**A target mean nearest-neighbour distance among crystals of four elements**

The search here runs through 9 crystals of four elements, looking for a mean nearest-neighbour distance of 2.2056 Å within 0.0200 Å. Each candidate is calculated in turn with PW91, using SIESTA. The table below lists the mean atomic mass of each candidate, known beforehand.

```json
[
  {"candidate": "Zr2HfTiSi8", "structure": "Amm2", "mean atomic mass (u)": 53},
  {"candidate": "Ba2LuCu3O6", "structure": "P4/mmm", "mean atomic mass (u)": 61},
  {"candidate": "Sr2ScTaO6", "structure": "P4/mmm", "mean atomic mass (u)": 50},
  {"candidate": "Ba2ZrTiO6", "structure": "Fm-3m", "mean atomic mass (u)": 51},
  {"candidate": "TiNbCN", "structure": "R3m", "mean atomic mass (u)": 42},
  {"candidate": "Ba2ZrHfO6", "structure": "P4/mmm", "mean atomic mass (u)": 64},
  {"candidate": "LiMnPO4", "structure": "Pnma", "mean atomic mass (u)": 22},
  {"candidate": "AlGaInSb3", "structure": "Imm2", "mean atomic mass (u)": 96},
  {"candidate": "ZrTaAlC3", "structure": "C2/c", "mean atomic mass (u)": 56}
]
```

Previous results offer a hint for crystals of four elements: where the mean atomic mass is higher, the mean nearest-neighbour distance is mostly larger too.

1. First up is TiNbCN, with a result of 2.1690 Å.
2. To bring the value up, a crystal with a higher mean atomic mass is chosen: Sr2ScTaO6, at 50 u. It gives 2.1487 Å.
3. With Sr2ScTaO6, the value drifts away from the target despite the rule of thumb. So mean atomic mass is only part of the picture, and the search carries on. Since the value is below the target, Zr2HfTiSi8 follows, its mean atomic mass of 53 u being higher. It returns 2.5645 Å.
4. Too high, then. Next is Ba2ZrTiO6, whose mean atomic mass of 51 u is lower, and it yields 2.1951 Å.

This crystal fits, and the search ends here.